Our goal is a crystal with a shear modulus of 55 GPa, allowing 4 GPa either way. There are 15 crystals of the CsCl type to choose from, and each calculation, done with LDA in VASP, covers one of them. From earlier calculations we already know the volume per atom of every candidate:

```
candidate	volume per atom (Å³)
AlRu	12.95
SrHg	28.77
AlFe	11.23
RuGe	13.27
MgRh	14.21
AlNi	11.42
AuPt	15.77
ZnAg	14.61
CsCl	31.41
YAg	22.23
BeAu	12.31
MgTl	22.80
CaHg	24.56
MgHg	19.56
VFe	11.08
```

To choose the next candidate, we use a trend from earlier results for crystals of the CsCl type: where the volume per atom is larger, the shear modulus is mostly lower.

We start with SrHg, which gives 19 GPa. Being below the target, the result points to a smaller volume per atom. For YAg (volume per atom 22.23 Å³), the calculation gave 33 GPa. The last two results define a straight line that meets the target at a volume per atom of around 11.95 Å³. The nearest remaining crystal is BeAu (12.31 Å³), which gives 56 GPa. This crystal fits the target, and the search is done.